### The density of crystals that contain selenium: selecting a candidate with a desired value

The search covers 11 crystals that contain selenium, of which one with a density of 8.16 g/cm³, to within 0.10 g/cm³, is required. Each candidate is calculated individually with PET-OMAD-S in UPET.

The following table lists the candidates together with their known mean atomic mass.

```
candidate	structure	mean atomic mass (u)
Zn2Hg2Te3Se	R3m	124.2
Pb5Se3S2	C2/m	133.7
Mg3CdHgSe4S	Pm	73.4
Sc4TeSeC2	R3m	51.3
CdHg2SeS2	Cmc2_1	109.4
NbWSe4	Cmmm	98.8
Cd7Se2S5	I-4m2	78.9
Be3CdSe3S	R3m	51.1
GaAgTeSe	Cm	96.0
Cd8TeSe7	C2/m	98.7
Li3PSe2S2	Fmm2	34.2
```

Earlier results for crystals that contain selenium show that those with a higher mean atomic mass mostly have a higher density, and this guides the choice of candidates.

The search begins with Cd8TeSe7, whose density is calculated to be 7.14 g/cm³. Since the value falls short of the target, the next candidate should have a higher mean atomic mass. The choice falls on Zn2Hg2Te3Se (124.2 u), which gives 6.91 g/cm³. The result for Zn2Hg2Te3Se has moved away from the target, contrary to the rule of thumb, which indicates that the mean atomic mass is not the only factor involved. The search nonetheless continues. Since the value falls short of the target, the next candidate should have a higher mean atomic mass. The choice falls on Pb5Se3S2 (133.7 u), which gives 8.13 g/cm³. Accordingly, this is the crystal that was looked for, and no further candidates need be examined.